Share of P replaced by As needed for a target density in AlIn4SbP4 (I-4)

At which share of P replaced by As does the density of AlIn4SbP4 (I-4) reach 5.246 g/cm³, within 0.030 g/cm³? Calculations with PBEsol+D3 in SIESTA 5.4.2 answer this. Values are available at 0, 25, 50, 75 and 100 %. Other settings have no entries.

The search begins at 100 %, with a result of 5.374 g/cm³. The first run used a setting at one end of the range. Its result was too high. Only settings on one side are left. The next run uses 75 % and gives 5.227 g/cm³. That is within the tolerance. In total the search took two runs. For exactly 5.246 g/cm³, interpolation between the runs gives about 78.2 %.